We want to know at which biaxial strain in the (111) plane the minimum direct gap of BP (zinc blende) comes to 3.3 eV, allowing a deviation of 0.1 eV. Calculations with PBEsol in FLEUR MaX-R8.1 give the answer. Calculations are available at -4.5, -3, -1.5 and 0 % and at no other settings.

A first calculation at -1.5 % yields 3.1 eV.

That is too low. To find out which way to move, a second run at 0 % is needed. It gives 3.4 eV.

That is close enough to 3.3 eV, and no further runs are needed.

For exactly 3.3 eV, interpolation between the runs gives a setting of about -0.50 %.